# Searching crystals of three elements for a chosen minimum direct gap

Using PBEsol in the unnamed code, we search 14 crystals of three elements for one with a minimum direct gap of 1.3 eV, allowing a deviation of 0.1 eV. Candidates are calculated one at a time. We start from the formation energy of each candidate, which earlier calculations have already provided:

| candidate | structure | formation energy (eV/atom) |
|---|---|---|
| MgCd3S4 | I-42m | -0.8383 |
| CsRbO2 | Imm2 | -1.0779 |
| BaNaP | P-62m | -0.8122 |
| Sc4Ga3N7 | C2/m | -1.2263 |
| CaZn3O4 | Cm | -1.7758 |
| MgMoN2 | P6_3/mmc | -1.0420 |
| CaCu2S2 | I4/mmm | -0.9070 |
| PbSO4 | Pmn2_1 | -1.5159 |
| In2Pb3O6 | I4/mmm | -1.1458 |
| LaScO3 | Pnma | -3.6088 |
| Si2N2O | Cmc2_1 | -1.7321 |
| Mg2SnS3 | Immm | -1.0791 |
| Y3AlO6 | R3 | -3.4063 |
| LaNbO4 | P-4m2 | -2.8799 |

In earlier results for crystals of three elements, the formation energy and the minimum direct gap mostly move in opposite directions, so a higher formation energy points to a smaller minimum direct gap. This guides the choice.

We begin with Si2N2O. Its minimum direct gap comes out as 4.9 eV. That is too high. Moving to a higher formation energy, we take BaNaP, whose formation energy is -0.8122 eV/atom. Its result is 0.8 eV. From a linear estimate, a formation energy of about -0.9244 eV/atom should hit the target. Of the remaining crystals, CaCu2S2 is closest at -0.9070 eV/atom, and its result is 1.0 eV. Too low. The next choice is Mg2SnS3, with a lower formation energy of -1.0791 eV/atom, and it yields 1.0 eV. The value lies below the target. We therefore choose a crystal with a lower formation energy, namely In2Pb3O6 (-1.1458 eV/atom), which gives 1.2 eV. With a result this close to 1.3 eV, this crystal is the answer, found after five runs.